The task is to pick out, among 9 crystals that contain carbon, one with a transverse speed of sound of 4.250 km/s, within 0.050 km/s. Each candidate is calculated in turn with PET-MAD-S 1.6 in UPET 0.3.1. The following table gives the known mean atomic mass for every candidate.

| candidate | structure | mean atomic mass (u) |
|---|---|---|
| Nb3V2CN4 | Amm2 | 45 |
| Zr2VCN2 | P3m1 | 46 |
| LaB2C2 | P4/mbm | 37 |
| Zr2Nb3C2N3 | I4mm | 53 |
| HfC | rock salt | 95 |
| Nb4Al2CN | P-3m1 | 56 |
| Nb4CN3 | Pmn2_1 | 53 |
| TiTa2W2C5 | I4/mmm | 84 |
| WMoC | I-4m2 | 97 |

Among crystals that contain carbon, the mean atomic mass and the transverse speed of sound tend to move in opposite directions in earlier results, so a higher mean atomic mass points to a lower transverse speed of sound. This helps decide where to look.

The first candidate is HfC, and its transverse speed of sound comes out at 3.735 km/s. Since the value is below the target, the search moves to a crystal with a lower mean atomic mass, namely TiTa2W2C5 (84 u), which gives 3.569 km/s. With TiTa2W2C5, the value went the wrong way, which shows that the mean atomic mass is not the only thing that matters. Even so, the search carries on. Being too low, the result points towards a lower mean atomic mass, so Zr2Nb3C2N3 is tried next. Its mean atomic mass is 53 u, and it yields 4.209 km/s. That falls inside the tolerance, so this is the crystal the search set out to find.